We calculate the minimum direct gap of GaBN2 (P3m1) with LDA in SIESTA at several values of the biaxial strain in the (0001) plane until it equals 3.37 eV within 0.02 eV. Runs are possible only at -2, -1, 0, +1 and +2 %.

A first run at 0 % yields 3.64 eV.
Too high, but which way to go is not yet known. At +2 %: 3.72 eV.
Wrong direction, so the next run goes to the other side, at -1 %: 3.53 eV.
Right direction, not far enough, so -2 % is next: 3.38 eV.
This lies within the tolerance. Done after four runs.